Among 12 crystals that contain yttrium, a crystal with a band gap of 2.523 eV within 0.100 eV is sought. The candidates are calculated one after another with PBE in VASP 6.6.1.

As a starting point, the volume per atom of each candidate, as determined in earlier calculations, is shown below.

```
candidate   structure  volume per atom (Å³)
CsYHf2O6       P4/mmm                14.133
Y2MgNiCu         Cmmm                21.088
LaY5Nb2O14       C2/m                13.563
YAl4N5           I4/m                 9.942
YCoCu            Imma                16.068
YSc2In2N5        Cmmm                12.866
LaYScAlO6          R3                12.041
YAl2Si2         P-3m1                20.139
YHg         CsCl type                25.880
Y2TaNbO8          P-1                13.356
YNi2P2         I4/mmm                14.152
Y2TaNbO8         Immm                13.500
```

Earlier results for crystals that contain yttrium show that those with a larger volume per atom mostly have a smaller band gap. This trend was used to guide the choice of candidates. The first crystal examined is YSc2In2N5, and its band gap is 0.536 eV. The value is too low, and YAl4N5, having a smaller volume per atom of 9.942 Å³, is therefore examined. It gives 2.495 eV. This crystal is therefore the one that was sought, and the search was concluded after two runs.